**Searching among point defects in crystals that contain aluminium for a chosen substitution energy**

Which of 11 point defects in crystals that contain aluminium has a substitution energy of 1.319 eV, to within 0.200 eV? To find out, the substitution energy is calculated for one candidate at a time with PBEsol in VASP. Here are the candidates alongside their distance to the site's neighbours, as found in earlier calculations.

```
candidate   crystal structure                                                                defect  mean distance to neighbours (Å)
ScAlGaN3                 I4mm     Zn-doped, −2% biaxial strain in the (001) plane, cell of 30 atoms                           2.2100
Al7Ga                    Cmmm                                            Si-doped, cell of 32 atoms                           2.8233
Al4Ga2As5P                 Cm                                            Sb-doped, cell of 36 atoms                           2.5919
ScAlGa2N4                  Pm                                            Pb-doped, cell of 32 atoms                           2.2643
Al2NiAgRu                I4mm                                            Cd-doped, cell of 25 atoms                           2.8627
V2AlC                P6_3/mmc                                            Si-doped, cell of 32 atoms                           2.7656
AlNi                     R-3m                                            Sn-doped, cell of 32 atoms                           2.6711
Sc4AlN5                  I4/m                                             O-doped, cell of 30 atoms                           2.2560
AlGaCu2O4               P-3m1  Zn-doped, −1.2% biaxial strain in the (0001) plane, cell of 32 atoms                           2.0257
GaAl3As4                P-43m                                            Be-doped, cell of 32 atoms                           2.2758
Al2GaP3                  C222                                            Sn-doped, cell of 24 atoms                           2.5361
```

Among point defects in crystals that contain aluminium, a larger distance to the site's neighbours has usually gone together with a lower substitution energy. That pattern steers the search.

The first candidate is Zn-doped ScAlGaN3, with a substitution energy of 3.739 eV.

That is too high, so the next candidate should have a larger distance to the site's neighbours: Sn-doped Al2GaP3, with 2.5361 Å. It gives 1.949 eV.

A linear estimate from the two latest results places the target at about 2.6509 Å in distance to the site's neighbours. Sn-doped AlNi, at 2.6711 Å, is the closest remaining candidate, giving 1.183 eV.

Sn-doped AlNi, at 1.183 eV, meets the target, which brings the search to an end after three runs.